To find a minimum direct gap of 3.7 eV within 0.1 eV among 12 crystals that contain selenium, candidates are calculated one at a time with LAK in VASP. Prior to these calculations, the structures were relaxed with PBE. For all candidates, the mean atomic mass is known beforehand and listed below.

```
candidate,structure,mean atomic mass (u)
Zn2TeSe,P-4m2,84.3
ZnSn3Te3Se,R3m,110.4
Bi2Se3,Pnma,131.0
SnPb2SeS2,P3m1,112.7
Rb2Pd3Se4,Fddd,89.6
Be3Cd3Se5S,P3m1,65.9
MgZn2SeS2,P3m1,49.7
NaBiSeS,R3m,85.8
Mg6Se5S,P3m1,47.7
TaNbSe5,Pmn2_1,95.5
Pb6Te3Se2S,C2,151.3
CdSe,zinc blende,95.7
```

Earlier results for crystals that contain selenium show that those with a higher mean atomic mass mostly have a smaller minimum direct gap, which guides the choice.

1. We start with Bi2Se3, whose minimum direct gap comes out as 1.5 eV.
2. Since the result is too low, we turn to a lower mean atomic mass and take Mg6Se5S (47.7 u). It gives 3.7 eV.

The search therefore ends here, with this crystal as the one sought.